Which of 9 crystals that contain germanium had a band gap of 1.175 eV, within 0.080 eV? We calculated one candidate after another with PBE in CP2K 2026.2. All structures had first been relaxed with r2SCAN. The known mean atomic mass of all candidates is given below.

```
candidate	structure	mean atomic mass (u)
SiGe3O8	C2	31.16
ZrTaSiGe	Pmm2	93.22
Ti4Si3Ge	P2/m	43.54
HfTiGe2O6	P4/mmm	46.76
Ta2Ge2SnC	I-4m2	106.31
GeSn4PbTe6	C2/m	126.69
Ta3Si4Ge2C5	Cm	61.46
GeSnO4	P6_3mc	42.56
ZrGeO4	P-4m2	37.98
```

In earlier results for crystals that contain germanium, the band gap was mostly smaller when the mean atomic mass was higher. The candidates were chosen with this in mind. We started with GeSnO4, which gave 2.105 eV. This was too high, so the next candidate had a higher mean atomic mass: Ta3Si4Ge2C5, at 61.46 u. It gave 0.000 eV. A linear estimate from the last two results gave a mean atomic mass of about 50.91 u. The closest remaining candidate was HfTiGe2O6 (46.76 u), which gave 1.157 eV. With this result the crystal was identified, and the search was complete.